## Searching crystals that contain magnesium for a given longitudinal speed of sound

Which of 8 crystals that contain magnesium has a longitudinal speed of sound of 6.027 km/s, within 0.090 km/s? The longitudinal speed of sound is calculated with vdW-DF-C09 in SIESTA 5.4.2, one candidate at a time.

We already know the mean atomic mass of each candidate. The values are these:

| candidate | mean atomic mass (u) |
|---|---|
| MgAg (CsCl type) | 66 |
| CsKMg2F6 (Fm-3m) | 33 |
| Mg3P2 (P-3m1) | 27 |
| LiMg2Ga (Heusler) | 31 |
| MgScAg2 (Heusler) | 71 |
| LiMg2Ag (Heusler) | 41 |
| MgGeN2 (R-3m) | 31 |
| LiMg2Zn (Heusler) | 30 |

For crystals that contain magnesium, earlier results show that mean atomic mass and longitudinal speed of sound mostly move in opposite directions: a higher mean atomic mass usually means a lower longitudinal speed of sound. The choice follows from this.

The first candidate is MgScAg2, with a longitudinal speed of sound of 4.574 km/s.

The value falls short of the target, which points to a crystal with a lower mean atomic mass. LiMg2Ag has 41 u, and its calculation gives 4.838 km/s.

This is too low, so the next candidate should have a lower mean atomic mass: Mg3P2, with 27 u. It gives 6.801 km/s.

A linear estimate based on the last two results points to a mean atomic mass of about 33 u. We take CsKMg2F6, whose mean atomic mass of 33 u is closest among those left, and get 6.045 km/s.

This is the crystal we were looking for, so the search ends here.